### Screening crystals of space group P4mm by formation energy

The task was to find, among 17 crystals of space group P4mm, one whose formation energy was −0.428 eV/atom within 0.100 eV/atom. Candidates were calculated one at a time with PBE in VASP.

Earlier calculations had given the mean nearest-neighbour distance for every candidate, as listed below.

```
candidate     mean nearest-neighbour distance (Å)
Ba2TiSnO6                                   2.158
CoPO3                                       1.865
Hf2Ge2PI                                    2.736
FeCoNi2                                     2.477
Na2Ca2SbAs                                  2.977
TiGaNiCu                                    2.573
Li2TaNbO6                                   1.942
CoPdSi2                                     2.355
ZnCuSn2O4                                   2.094
NaRu2BiO6                                   2.054
Li2Cu4BiAsO8                                1.970
Co3Ni3Mo2                                   2.525
HfPbO3                                      2.155
SrHfSb2S2                                   2.759
K3Nb2BiO9                                   2.186
Zn4CdTe4Se                                  2.815
ScTi3Al12                                   2.780
```

We relied on a trend seen earlier for crystals of space group P4mm, where those with a larger mean nearest-neighbour distance mostly also had a higher formation energy.

For the first candidate, Hf2Ge2PI, the formation energy came out as −0.531 eV/atom. The value fell short of the target, so we moved to a larger mean nearest-neighbour distance and took ScTi3Al12 (2.780 Å), which gave −0.408 eV/atom. It met the target of −0.428 eV/atom, so no further crystals were examined.